For Mo2N (R-3m), runs with LDA in FLEUR were used to locate the strain along [0001] under uniaxial stress that gives a Fermi velocity of 4.098 ×10⁵ m/s ± 0.005 ×10⁵ m/s. The geometries used here were obtained from an earlier relaxation with PBEsol. The search is restricted to the computed settings, namely -0.75, 0, +0.75 and +1.5 %.

At 0 %, the initial calculation yields 4.142 ×10⁵ m/s. As the result exceeds the target and its dependence is not yet known, a further run is made at +0.75 %. It gives 4.121 ×10⁵ m/s. A straight line through the last two runs reaches the target at about +1.57 %. The nearest available setting is +1.5 %, which gives 4.101 ×10⁵ m/s. The result is close enough to 4.098 ×10⁵ m/s, so no further runs are needed. The search took three runs.

The table below summarises the runs described above, listed in the sequence in which they were made.

<table>
<tr><th>strain (%)</th><th>mean Fermi velocity (×10⁵ m/s)</th></tr>
<tr><td>0</td><td>4.142</td></tr>
<tr><td>0.75</td><td>4.121</td></tr>
<tr><td>1.5</td><td>4.101</td></tr>
</table>